I searched for the share of Sb replaced by As that gives Sb2Se3 (Pnma) a volume per atom of 25.970 Å³, accepting a deviation of 0.100 Å³. All runs used HSE06+D3 with VASP 6.6.1. It should be said that the calculations are restricted to 0, 37.5, 62.5, 75 and 100 %.

At 0 %, the calculation gives 27.594 Å³. An extreme setting was used first, and the value it produced is too high. The remaining options are all on one side, so the next run is at 62.5 %, with the result 25.982 Å³. That is close enough to the target of 25.970 Å³, and the search concludes after two runs.